We search for the strain along [100] under uniaxial stress that sets the uniaxial stress of Li2ZnCdP2 (P-4m2) to -1.0 GPa within 0.2 GPa. Each run uses PBE in VASP 6.6.1. Calculations are available only at -2, -1, +1 and +2 %.

The initial setting is +1 %. It yields 1.0 GPa. The result to date is too high. The next step follows from the fact that more stretching needs more tensile stress. Setting -1 % gives -1.1 GPa. This agrees with the target within the tolerance, and the search ends.